A screen of crystals that contain indium by transverse speed of sound

Among 17 crystals that contain indium, the question is which has a transverse speed of sound of 2.42 km/s, within 0.09 km/s. To answer it, candidates are calculated in turn with SevenNet-l3i5 in SevenNet. The following table gives the known mean atomic mass of every candidate.

```
candidate            mean atomic mass (u)
AlGaIn2Sb4 (R3m)                   101.67
Y2ScInN4 (R-3m)                     49.20
In3AgAs2Se2 (P-4m2)                 95.01
Sc2GaInO6 (R3)                      37.04
Al2Ga3InN6 (Pm)                     38.50
La2ScInO6 (C2/m)                    53.36
Mg3GaInO6 (R3m)                     32.13
GaInSbP (R3m)                       84.32
GaInP2 (P-4m2)                      61.62
Li3Mg2In2Ni (P-4m2)                 44.72
MnGaInO4 (R3m)                      43.35
MgScInC (P-6m2)                     49.02
In6AsN5 (P31m)                      69.49
GaInBi2 (P-4m2)                    150.63
In4P3N (P-43m)                      70.78
In3SbAs2 (P3m1)                    102.68
Ga2In4As5P (Cm)                     83.69
```

For crystals that contain indium, previous results suggest a simple guide: where the mean atomic mass is higher, the transverse speed of sound is mostly lower. The candidates are picked with this in mind.

For GaInP2, the first candidate, the calculated transverse speed of sound is 2.95 km/s. Because this is too high, we try Ga2In4As5P, which has a higher mean atomic mass (83.69 u), and obtain 2.25 km/s. The value is too low. A lower mean atomic mass should help, so In4P3N (70.78 u) is next. Its result is 2.31 km/s. That is too low, so the next candidate has a lower mean atomic mass: In6AsN5, with 69.49 u. It gives 2.38 km/s. The search ends with In6AsN5, whose value of 2.38 km/s meets the target of 2.42 km/s. It took four runs.